Bulk modulus across crystals that contain zinc: finding a suitable candidate

Target: a bulk modulus of 35.4 GPa, within 5.0 GPa. Candidates: 15 crystals that contain zinc. Method: PET-OMat-S in UPET 0.3.1, one crystal per run. For each candidate we already have the mean nearest-neighbour distance from previous calculations, as listed here:

| candidate | structure | mean nearest-neighbour distance (Å) |
|---|---|---|
| ZnCo3F8 | P2/m | 2.0543 |
| ZnSnTe2 | R-3m | 2.9867 |
| ZnCd2C3N6 | C2/m | 1.5119 |
| Mg4ZnCd3Te8 | R3m | 2.7861 |
| ZnGeN2 | P3m1 | 1.8925 |
| MgZnGeSnN4 | P1 | 1.9769 |
| ZnNi4Pb | P-6m2 | 2.4495 |
| ScZnAsSe | R3m | 2.5189 |
| Mg3ZnCd4Te5Se3 | Pm | 2.6878 |
| VZnNi | Imm2 | 2.5522 |
| MgZn3Ge2Sn2N8 | P1 | 1.9714 |
| ZnSiS3 | R3c | 2.3029 |
| Zn4TeSe2S | Aem2 | 2.4579 |
| ZnCu2SnTeSe2S | P1 | 2.4055 |
| Zn2SiGeN4 | Pc | 1.8466 |

Earlier results for crystals that contain zinc show that those with a larger mean nearest-neighbour distance mostly have a lower bulk modulus. We use this to guide the choice of the next candidate.

We start with ZnSiS3. It gives 82.5 GPa. To bring the value down toward the target, we try a larger mean nearest-neighbour distance. Mg3ZnCd4Te5Se3, at 2.6878 Å, gives 38.3 GPa. This crystal falls within the tolerance of the target, so the search ends with it.